We search for the biaxial strain in the (001) plane at which the maximum atomic spin moment of TiAlCoPt (Pmmm) equals 0.828 μB within 0.004 μB, using PBE in GPAW. Runs can only be done at -2.4, -1.6, -0.8 and 0 %. Nothing in between is available.

Starting at 0 %, the calculation returns 0.911 μB.

With the first run at an extreme setting giving too high a value, there was only one way to go, and −0.8 % was run next, giving 0.888 μB.

Joining the last two results by a straight line gives about −2.89 % for the target. At −2.4 %, the nearest setting, the result is 0.826 μB.

This meets the tolerance, which ends the search after three runs.